The thickness of a hydrogen-capped film with (001) faces at which SiGe (Pmma) reaches the wanted ionisation energy

In this part we want to find the thickness of a hydrogen-capped film with (001) faces at which the ionisation energy of SiGe (Pmma) reaches 4.83 eV, within 0.03 eV. To answer this we ran calculations with MS2 in GPAW 26.7.0. We did not relax the structures in this step. They had already been relaxed with LDA. Only the settings 5.5, 11, 16.5 and 22 Å were possible for the runs.

At 11 Å, the result is 5.03 eV. Since this is too high and we do not yet know which way the value changes, we also ran 22 Å, which gives 4.76 eV. The target falls between what we got at 11 Å and at 22 Å. We therefore ran 16.5 Å, between the two, and got 4.84 eV. That is within the tolerance, so the search stops here.

Below is a table of all the runs mentioned above, kept in the order in which they were run.

<table>
<tr><th>thickness (Å)</th><th>ionisation energy (eV)</th></tr>
<tr><td>11</td><td>5.03</td></tr>
<tr><td>22</td><td>4.76</td></tr>
<tr><td>16.5</td><td>4.84</td></tr>
</table>